# Selecting a crystal from crystals that contain lithium by its longitudinal speed of sound

Which of 17 crystals that contain lithium has a longitudinal speed of sound of 5.132 km/s, within 0.200 km/s? I calculate the longitudinal speed of sound with PET-OMat-S in UPET 0.3.1, one candidate at a time. From earlier calculations I already have the mean nearest-neighbour distance for every candidate:

```
candidate    structure  mean nearest-neighbour distance (Å)
Li3TaTe2Se2       Cmm2                                2.545
Li2AlGaTe4         I-4                                2.682
Li3CoNi5Ge3       Imm2                                2.434
Li2InPTe        P4/mmm                                2.607
Li5MoAsPN         Pmmm                                2.178
Li2MnFeO4           P2                                2.011
Li6VBr4Cl4      I4/mmm                                2.582
SrCa5Li3Pt3         Cm                                2.785
NaLiNb2O6           R3                                1.989
Li2MnAlO4       Pmn2_1                                1.833
Li7VO6              R3                                1.909
LiFeF4            Cmmm                                1.959
RbKLiInCl6       F-43m                                2.766
Li2CdGeTe4       I-42m                                2.692
Li4P3C2N          Amm2                                1.802
LiYTe2            R-3m                                3.056
Na3LiBr3Cl         R3m                                2.600
```

Earlier results for crystals that contain lithium show that those with a larger mean nearest-neighbour distance mostly have a smaller value of longitudinal speed of sound. I use this to choose the next candidate.

The first candidate is SrCa5Li3Pt3, with a longitudinal speed of sound of 3.109 km/s. Below the target. A crystal with a smaller mean nearest-neighbour distance comes next, Li3CoNi5Ge3 with 2.434 Å, giving 5.012 km/s. The result lies within the tolerance, so this crystal is the one sought.